The aim was to find the biaxial strain in the (001) plane at which the mean nearest-neighbour distance of Ba2ZrSi2O8 (P4bm) came to 1.851 Å, within 0.001 Å. The runs used PBE in Quantum ESPRESSO. Only a fixed set of settings was available for the simulations: -3, -1.5, 0, +1.5 and +3 %.

The first run, at 0 %, gave 1.837 Å. With the current value too low, the search drew on a basic fact: stretching a crystal usually moves its atoms apart. Following it, the next run was made at +1.5 % and gave 1.843 Å. Drawing a straight line through the two latest results suggested about +3.5 %. The nearest setting, +3 %, gave 1.851 Å. That settled it. The result lay within the tolerance, and three runs had been enough.